The task is to find the pressure at which YScAl2N4 (Cmmm) has a minimum direct gap of 0.858 eV. A result within 0.009 eV counts. We use PBE in Quantum ESPRESSO. The answer must come from the settings we can actually run. Those are 0, 4, 8, 12 and 16 GPa, and only those.

Run one, at 12 GPa, gives 0.727 eV. The value is below the target. With a single point we cannot yet see the direction. We try 8 GPa. The result is 0.769 eV. A linear estimate gives about −0.5 GPa. We pick 0 GPa, the closest available setting. The run gives 0.856 eV. The result lies within the tolerance. The search is over after three runs.